### LaRhGe3 (I4mm): adjusting biaxial strain in the (110) plane to reach a prescribed in-plane stress

The aim is to find the biaxial strain in the (110) plane at which the in-plane stress of LaRhGe3 (I4mm) reaches 3.94 GPa, within 0.40 GPa. This is determined by a series of PBEsol calculations in the unnamed code. Calculations are available only at the following settings: -2.4, -1.2, +1.2 and +2.4 %.

A first calculation is made at +1.2 % and returns 2.19 GPa. So far the value is too low. It is known that more stretching needs more tensile stress. The search therefore moves to +2.4 %, and the result is 4.21 GPa. The target of 3.94 GPa is thereby met within the tolerance, and the search stops here.